Setting the in-plane stress of Zr4HfNbN6 (Cm) by adjusting the biaxial strain in the (001) plane

Here I determine the biaxial strain in the (001) plane at which Zr4HfNbN6 (Cm) reaches an in-plane stress of 9.14 GPa, within 2.00 GPa, by calculation with r2SCAN in VASP 6.6.1. Runs are only possible at -3, -1.5, +1.5 and +3 %.

My first calculation is at +3 %, and the result is 14.86 GPa. -1.5 % is the next setting I try, because the value is too high and more stretching needs more tensile stress. It yields -9.10 GPa. A straight line through the last two runs reaches the target at about +1.9 %. The nearest available setting is +1.5 %, which gives 7.91 GPa. This satisfies the tolerance, so no further run is needed.